**Locating a crystal with a specified minimum direct gap among crystals that contain gallium**

This search aimed to find, among 11 crystals that contain gallium, one whose minimum direct gap came within 0.07 eV of 0.66 eV. Each candidate was calculated in turn with LDA using VASP. The search made use of the mean atomic mass, known for every candidate, as listed in the following table.

| candidate | structure | mean atomic mass (u) |
|---|---|---|
| Al2GaInS6 | R3 | 43 |
| Ga3Ru | P4_2/mnm | 78 |
| ScAlGaN3 | Imm2 | 31 |
| GaAlN2 | P-4m2 | 31 |
| GaInSe3 | Cm | 84 |
| Al2Ga2InAs5 | R3m | 68 |
| GaInBN3 | P3m1 | 40 |
| AlGaSbP | Pm | 62 |
| Lu2GaInO6 | P-3m1 | 63 |
| Ga6Sb2As3P | Pmm2 | 76 |
| Ga3InN4 | P-43m | 48 |

Earlier results for crystals that contain gallium showed that those with a higher mean atomic mass mostly had a smaller minimum direct gap, and this guided the choice of candidates. First, Lu2GaInO6 was calculated, with a result of 1.58 eV. The value exceeded the target, and GaInSe3, whose mean atomic mass of 84 u was higher, was calculated next. It gave 0.57 eV. A linear estimate from the last two results put the target near a mean atomic mass of 82 u. The closest remaining candidate was Ga3Ru (78 u), which gave 0.69 eV. This crystal therefore matched the target of 0.66 eV, and the search was complete after three runs.